Target: an electron affinity of 4.541 eV for CdSe (wurtzite), within 0.040 eV. I vary the thickness of a film with (10-10) faces and calculate with PBEsol, using GPAW 26.7.0. My choice is limited to 3.7, 7.4, 11.2 and 14.9 Å.

I begin with 3.7 Å and get 3.895 eV. Since the first run sat at an extreme setting and gave too low a value, only one direction is left to search. The next run used 11.2 Å. It gave 4.566 eV. This result is within the tolerance, so no further runs are needed.